Task: find the biaxial strain in the (110) plane that brings the volume per atom of ZrHfTi2O8 (P-4m2) to 12.43 Å³ (tolerance 0.02 Å³). Method: PET-OMAD-S, program: UPET. The set of settings for which results can be obtained is limited to -2.4, -1.6, -0.8 and 0 %.

Starting at 0 % gives 12.65 Å³. With the value too high, the next setting is chosen on the side indicated by physics: stretching a crystal usually gives it more volume. This gives -1.6 %, with the result 12.48 Å³.

The linear estimate from the last two runs is about -2.07 %. The next run is at the nearest setting, -2.4 %, and gives 12.39 Å³. Result: no setting is within the tolerance. The target 12.43 Å³ is bracketed by the neighbours -2.4 % and -1.6 %, but both miss it. Closest: -2.4 %, with 12.39 Å³. Linear estimate for the target: about -2.04 %.